I looked for a crystal among 10 crystals that contain lead whose maximum instantaneous d-shell moment is 1.75 μB to within 0.05 μB, computing one at a time with PBEsol+DMFT in w2dynamics. Geometries come from an earlier relaxation with r2SCAN. The DMFT results are for the paramagnetic state at 600 K. The maximum lasting d-shell moment of every candidate is already known from previous calculations:

| candidate | structure | max. lasting moment of a d shell (μB) |
|---|---|---|
| RuPb2 | P4/mmm | 0.230 |
| FeCo2Pb | Heusler | 2.680 |
| Ba2FePbO6 | Fm-3m | 3.699 |
| InRu2Pb3 | Fmmm | 0.179 |
| Fe2CoPb | F-43m | 2.607 |
| TiPbS3 | cubic perovskite | 0.032 |
| CoPb2 | I4/mcm | 0.463 |
| Mo3PbO8 | Immm | 0.839 |
| Fe3Pb | P4mm | 2.264 |
| FeGePb | P4_2/mcm | 1.880 |

Earlier results for crystals that contain lead show that a larger maximum lasting d-shell moment mostly goes with a larger maximum instantaneous d-shell moment, which guides the choice here.

First up: Fe3Pb, giving 2.57 μB. Since the value is too high, the next candidate is Mo3PbO8, whose maximum lasting d-shell moment is smaller (0.839 μB). Result: 1.77 μB. So this one matches 1.75 μB, and the search ends here.